Which of 12 crystals that contain scandium has an effective electron mass of 0.29 mₑ, within 0.03 mₑ? The effective electron mass is calculated for one candidate at a time with r2SCAN in the unnamed plane-wave code. The table lists the band gap of every candidate, taken from earlier calculations.

```
candidate,band gap (eV)
Sc4AlGaAs6 (P3m1),1.25
Sc2TeS2 (Immm),1.12
YSc2AlN4 (I4/mmm),0.76
YSc3Al2N6 (C2),0.92
Sc5Ga3O12 (R3),4.96
YScCO (P6_3mc),1.61
LuScAlBiO6 (R3),2.97
YSc4InN6 (C2),1.12
ScZrTaO6 (P4_2nm),3.83
ScIn2Cu3O6 (C2/m),1.39
YSc4InN6 (Pm),0.94
Sr2ScNbO6 (Fm-3m),3.27
```

Among crystals that contain scandium, a larger band gap mostly goes with a larger effective electron mass, according to earlier results. The search uses this.

Run 1 is YSc3Al2N6. Its effective electron mass is 0.34 mₑ. This is too high, so the next candidate has a smaller band gap: YSc2AlN4, with 0.76 eV. It gives 0.30 mₑ. It matches the target of 0.29 mₑ. Search complete after two runs.